At which share of Ba replaced by Sr does the maximum zone-centre vibration frequency of BaSnO2 (P2_1/c) reach 455.97 cm⁻¹, within 3.00 cm⁻¹? I answer this with SevenNet-l3i5+D3(BJ) calculations in SevenNet. Runs are available at 25, 50, 75 and 100 % and at no other settings.

My first run is at 25 %. It gives 481.39 cm⁻¹.

My first run used the setting at one end of the range, and its result came out too high. That leaves only settings on one side, so I ran 75 % next, which gives 456.99 cm⁻¹. The value is close enough to 455.97 cm⁻¹, so I end the search after two runs.